# Control of the mean nearest-neighbour distance of TiVO4 (I-4m2) by the biaxial strain in the (001) plane

For TiVO4 (I-4m2), the biaxial strain in the (001) plane is sought at which the mean nearest-neighbour distance comes to 1.9217 Å within 0.0010 Å. The runs use PBEsol in VASP. Calculations are available only at the following settings: -1.5, -0.75, 0, +0.75 and +1.5 %.

The first run, at 0 %, gives 1.9100 Å. The value so far is too low. Since stretching a crystal usually moves its atoms apart, the next run uses +0.75 %, which gives 1.9177 Å. Moving further in the same direction, the run at +1.5 % gives 1.9214 Å. The value falls inside the tolerance around the target, 1.9217 Å, and the search ends.